# A target surface energy among films that contain manganese

Search among 12 films that contain manganese for one with a surface energy of 2.4 J/m², with a tolerance of 0.1 J/m². The surface energy of each candidate is calculated in turn, with PBEsol in VASP. Mean nearest-neighbour distances for each candidate, from earlier calculations:

| candidate | crystal structure | film | mean nearest-neighbour distance (Å) |
|---|---|---|---|
| CsMn2P2(101) | I4/mmm | 10.9 Å | 2.4719 |
| Mn2FeSn(100) | Ama2 | 4.2 Å | 2.5127 |
| Mn2AlAu(110) | Pmmm | 4.5 Å | 2.6427 |
| MnFe3(110) | P4/mmm | 3.9 Å | 2.4147 |
| KMnCuS2(100) | I-4m2 | 3.9 Å | 2.4176 |
| Mn3AuPd2(010) | Cmmm | 12.0 Å | 2.6772 |
| MnNiTe2(11-20) | R-3m | 5.7 Å | 2.5710 |
| MnCoNiPd(110) | Pmm2 | 6.4 Å | 2.4420 |
| MnCrTe2(11-20) | P-3m1 | 4.1 Å | 2.6746 |
| Mn2CoNi(110) | P4/mmm | 6.1 Å | 2.3948 |
| Mn3Sn(0001) | P6_3/mmc | 4.2 Å | 2.5290 |
| MnAs(100) | Pnma | 5.4 Å | 2.4172 |

Guiding the choice: in earlier results for films that contain manganese, those with a larger mean nearest-neighbour distance mostly had a lower surface energy. MnAs(100) is calculated first and gives 2.1 J/m². Too low. Next is Mn2CoNi(110), which has a smaller mean nearest-neighbour distance (2.3948 Å), giving 2.4 J/m². Found it. This crystal meets the tolerance after two runs.